We search 14 crystals that contain iodine for a maximum zone-centre phonon frequency without LO shift of 312.0 cm⁻¹, allowing 7.0 cm⁻¹ either way. One candidate at a time, the maximum zone-centre phonon frequency without LO shift is calculated with MACE-MPA-0+D3(BJ) in MACE 0.3.16. The table below gives the volume per atom for each candidate, taken from earlier calculations.

| candidate | structure | volume per atom (Å³) |
|---|---|---|
| SnPbI6 | R3 | 41.5 |
| CuSbPI | P3m1 | 23.2 |
| GaSbI3Cl3 | P3 | 34.6 |
| Sb2SeSI2 | Pmc2_1 | 31.0 |
| InCuI2Br2 | P2/m | 29.6 |
| CdHgI4 | P-4m2 | 40.1 |
| CsRbPb2I6 | P4/mmm | 50.2 |
| MnPbI2Cl2 | P2/m | 32.3 |
| Ba2SI2 | Ibam | 43.5 |
| Cd2PbI6 | R3m | 37.1 |
| Zn2PbI6 | R3m | 33.7 |
| Zn2AsI | P3m1 | 27.7 |
| Ag2ICl | P4mm | 24.9 |
| Li2ICl | P4mm | 22.7 |

Among crystals that contain iodine, a larger volume per atom usually goes with a lower maximum zone-centre phonon frequency without LO shift, according to earlier results. This helps us decide which candidate to try next. We begin with Ag2ICl, which gives 163.0 cm⁻¹. We are too low, which points to a crystal with a smaller volume per atom. With 22.7 Å³, Li2ICl fits, and it gives 368.2 cm⁻¹. A linear estimate from the last two results suggests a volume per atom of roughly 23.3 Å³. CuSbPI, with 23.2 Å³, is the nearest candidate left, and its result is 218.1 cm⁻¹. After three runs, we have to stop here. The results and the search rule point to a volume per atom somewhere from 22.7 Å³ to 23.2 Å³, and no candidate we have not yet tried lies in that window. The nearest we came was Li2ICl's value of 368.2 cm⁻¹.